A density of 9.49 g/cm³, to within 0.20 g/cm³, is wanted from among 10 crystals of space group P4/mmm. The density is worked out in VASP with PBEsol, one crystal at a time. The table lists the mean atomic mass of each candidate, which is already known.

```
candidate   mean atomic mass (u)
BaSbPO2                    64.41
TiCdPd2                    93.28
La2TiFeO6                  47.75
NaLaSn2O6                  49.53
AlFe2Rh                    60.40
Lu2YBiO6                   74.38
TaAl2Rh                    84.46
Mg2CdFeO4                  35.11
Cs2LiGaCl6                 55.52
Sr2AlBiO6                  50.72
```

In earlier results for crystals of space group P4/mmm, the density was mostly higher where the mean atomic mass was higher. This rule, limited to crystals of space group P4/mmm, informs the selection.

For AlFe2Rh, the first candidate, the density is 8.20 g/cm³. Too low. The next candidate should have a higher mean atomic mass, so Lu2YBiO6 (74.38 u) is tried. It gives 8.63 g/cm³. Since the value is too low, TaAl2Rh is chosen for its higher mean atomic mass of 84.46 u. Its result is 9.36 g/cm³. This is the crystal in question, and the search ends.